The task is to locate the biaxial strain in the (001) plane for which the band gap of MgZnO2 (C2/m) equals 2.079 eV, with a tolerance of 0.020 eV. All runs use PBE in CP2K 2026.2. The calculations start from structures previously relaxed with PBEsol. Calculations are available only at -1.5, 0, +1.5 and +3 %, so the question can be answered only for these settings.

At 0 %, the initial calculation yields 2.208 eV.
Because the value exceeds the target and one run gives no direction, the next calculation is made at +1.5 %, with the result 2.086 eV.
In total two runs were needed, as this result falls within the tolerance.